# Notes on biaxial strain in the (0001) plane and the target mean nearest-neighbour distance of SnS2 (CdI2 type)

The mean nearest-neighbour distance of SnS2 (CdI2 type) should come to 2.544 Å (tolerance 0.001 Å). The biaxial strain in the (0001) plane is varied, and each setting is calculated with r2SCAN+D3(BJ) in GPAW. We can set up runs at -2.4, -1.6, -0.8 and 0 % and at no other setting.

First run at 0 %: 2.568 Å. Stretching a crystal usually moves its atoms apart. With the value too high, that points to -1.6 % as the next setting. Result: 2.552 Å. On a linear estimate the target lies at about -2.40 %. The closest setting that can be run is -2.4 %: 2.544 Å. Target reached, and the search ends after three runs.